### Search among crystals that contain gallium for a target maximum zone-centre phonon frequency without LO shift

To identify which of 16 crystals that contain gallium reaches a maximum zone-centre phonon frequency without LO shift of 574.2 cm⁻¹, within 20.0 cm⁻¹, the candidates are calculated in turn with MACE-MPA-0+D3(BJ) in MACE. The table below lists the bulk modulus of the candidates as known from earlier calculations.

```
candidate    structure  bulk modulus (GPa)
Ga8Te2Se5S          Pm                34.0
AlGa3In2N6          Cm               153.4
GaIn3S4           P3m1                32.6
AlGaS3            C2/m                84.4
Al5GaN6            R32               227.3
Al2GaInS6           R3                96.2
GaBSbP            P3m1                81.6
LaGaBi2O6           R3               107.1
ScGa2InO6        P-3m1               173.1
Al2GaSbAs2        Imm2                72.6
Ga5BN6              R3               176.4
GaIn3Bi2As2      P-4m2                50.0
AlGaCu2O4        P-3m1               163.4
Ga5AsP4            R3m                83.0
Ce2AlGaO6          R-3               178.3
YGaPbO4           I4mm               137.8
```

The choice is guided by earlier results for crystals that contain gallium, in which those with a higher bulk modulus mostly have a higher maximum zone-centre phonon frequency without LO shift.

The search starts with AlGaS3, giving 386.6 cm⁻¹. As the value is too low, YGaPbO4 is calculated next, its bulk modulus being higher at 137.8 GPa. The result is 623.9 cm⁻¹. The last two results, joined by a straight line, suggest a bulk modulus of about 126.6 GPa. Among those left, LaGaBi2O6 (107.1 GPa) is closest, and it gives 572.8 cm⁻¹. The target is met by this crystal, so no further candidates are examined.